Calculations with PBEsol, done in Quantum ESPRESSO, are used to find the pressure at which the volume per atom of SnS2 (Fd-3m) comes to 22.573 Å³, within a tolerance of 0.070 Å³. For reference, the available settings are 0, 1, 2 and 3 GPa, and no others.

The first run, at 0 GPa, gives 23.110 Å³. It is known that pressure lowers the volume per atom. With the current value too high, the next setting to try is 1 GPa, which yields 22.583 Å³. The value is now close enough to 22.573 Å³, and the search ends after two runs.